# Target transverse strain for FeNi (Fmmm): search over strain along [100] under uniaxial stress

The aim is to find the strain along [100] under uniaxial stress at which the transverse strain of FeNi (Fmmm) reaches -0.7 %, within 0.1 %. This is determined by calculations with SevenNet-0 in SevenNet 0.13.0. Calculations are available only at the following settings: -2, -1, +1 and +2 %.

A first calculation at -2 % gives 0.7 %.

It is known that a crystal that is stretched in one direction usually shrinks across it. As the value was too high, the search moved to +1 %, and the result was -0.3 %.

Linear estimation from the last two runs places the target near +2.2 %. The closest available setting, +2 %, gives -0.7 %.

This lies within the tolerance of the target value, and the search ends here.